At what biaxial strain in the (001) plane does the strain normal to the plane of AlIn3N4 (Pm) reach −1.132 %, to within 0.200 %? We answer this with calculations using r2SCAN in VASP. Runs are available only at -3, -1.5, +1.5 and +3 %, and no intermediate settings may be used.

A first calculation at −1.5 % yields 1.271 %. At this stage the value is too high. It is known that a crystal that is stretched in a plane usually gets thinner across it, and so the setting +3 % should bring the value closer to the target. The run gives −2.312 %. The straight line through the two latest runs meets the target at about +1.5 %. Taking the nearest available setting, +1.5 %, we find −1.180 %. That is close enough to −1.132 % to meet the tolerance, and the search is therefore finished.